### A target Young's modulus among crystals of four elements

One candidate at a time, SevenNet-0 calculations in SevenNet give the Young's modulus of 12 crystals of four elements, until one reaches 244 GPa within 8 GPa.

Earlier calculations provide the formation energy for the candidates as follows.

```
candidate    structure  formation energy (eV/atom)
In4CdSb4S          R3m                      −0.204
MgZn5Cd2Te8       P3m1                      −0.532
Zr4Hf2P5C         P3m1                      −1.283
Rb3K3Ag2O2       P-4m2                      −0.582
Co2NiPtSi4          Pm                      −0.597
Ti2FeCoSb2         R3m                      −0.585
CdSi2GeO7           C2                      −2.155
NbCrMoN3          Imm2                      −0.546
Ba2SrHf3O9      P4/mmm                      −3.415
YTaSi2O8         I-4m2                      −2.960
Y2Sc3InN6           Cm                      −1.498
TaV2Co6Ni3        R-3m                      −0.210
```

The choice of candidate follows a trend from earlier results for crystals of four elements: where the formation energy is higher, the Young's modulus is mostly lower.

The first candidate is Rb3K3Ag2O2, with a Young's modulus of 27 GPa. Since the value is below the target, a crystal with a lower formation energy is chosen next. This is Ba2SrHf3O9, at −3.415 eV/atom, and it gives 243 GPa. With this value inside the tolerance, the crystal is the one sought, and the workflow finishes after two runs.